# Looking through crystals that contain aluminium for a given minimum direct gap

Out of 10 crystals that contain aluminium, we look for one with a minimum direct gap of 3.488 eV, within 0.080 eV, and compute the minimum direct gap one candidate at a time with AM05 in Quantum ESPRESSO 7.5. The structures we start from come out of an earlier relaxation with PBE, not with the method used here.

Here is the mean atomic mass for all the candidates, known before we begin:

| candidate | structure | mean atomic mass (u) |
|---|---|---|
| GaAl3N4 | P3m1 | 25.84 |
| AlGa3As3P | Amm2 | 61.49 |
| ScAlO3 | Cm | 23.99 |
| Sc2AlN3 | Immm | 26.49 |
| Sc2AlBiO6 | R32 | 42.19 |
| LaYAl2O6 | P-3m1 | 37.78 |
| Al2GaBN4 | Pm | 23.82 |
| ScAlIn2O6 | R3 | 39.76 |
| YSc2Al3O9 | Cmmm | 26.92 |
| NbAlO4 | P-4m2 | 30.65 |

For crystals that contain aluminium, earlier results tell us something useful: when the mean atomic mass is higher, the minimum direct gap is mostly smaller. So we let the mean atomic mass steer the search.

We start with NbAlO4, and its minimum direct gap comes out at 2.151 eV. That lands too low. We choose Al2GaBN4, which has a lower mean atomic mass of 23.82 u, and get 3.485 eV. This crystal meets 3.488 eV, and we need to look no further.